Using VASP and r2SCAN, we search for the pressure at which TiCrP (P-62m) reaches a mean nearest-neighbour distance of 2.3624 Å within 0.0030 Å. Calculations are available only at the following settings: 0, 5, 10, 15 and 20 GPa.

We begin at 0 GPa and obtain 2.3963 Å. The value so far is too high. Because pressure usually brings the atoms closer together, the next setting should lie on the side this indicates, so we try 10 GPa. It gives 2.3633 Å. Since this result is within the tolerance of the target, no further run is needed.